The question is which of 11 sheets that contain hafnium has an electron affinity of 5.444 eV, within 0.060 eV. It is answered by calculating the electron affinity of the candidates one by one, with LDA in SIESTA 5.4.2. Earlier calculations have provided the mean nearest-neighbour distance of all candidates. They are collected in the following table.

| candidate | form | mean nearest-neighbour distance (Å) |
|---|---|---|
| HfSn3S8 | single layer | 2.5467 |
| HfIN | 2 layers | 2.4155 |
| HfBrN | 3 layers | 2.3418 |
| Hf2SnS6 | single layer | 2.4960 |
| Zr2HfSe6 | 2 layers | 2.6511 |
| HfS3 | 2 layers | 2.3333 |
| Hf2TiS6 | single layer | 2.4506 |
| HfSnO3 | 2 layers | 2.0801 |
| HfSe2 | 2 layers | 2.6398 |
| ZrHfS4 | 4 layers | 2.5162 |
| ZrHfSe4 | 2 layers | 2.6473 |

From earlier results it is known that, for sheets that contain hafnium, the electron affinity is mostly larger when the mean nearest-neighbour distance is larger. This rule, which is limited to sheets that contain hafnium, is followed here.

First, HfIN is calculated, and a value of 4.296 eV is found.

The value is too low. The next candidate is therefore HfSe2, whose mean nearest-neighbour distance of 2.6398 Å is larger, and 5.248 eV is found for it.

The result lies below the target. For this reason Zr2HfSe6 is taken next, as its mean nearest-neighbour distance is larger (2.6511 Å). A value of 5.471 eV is obtained.

This crystal is therefore the one that was looked for, and the search is complete.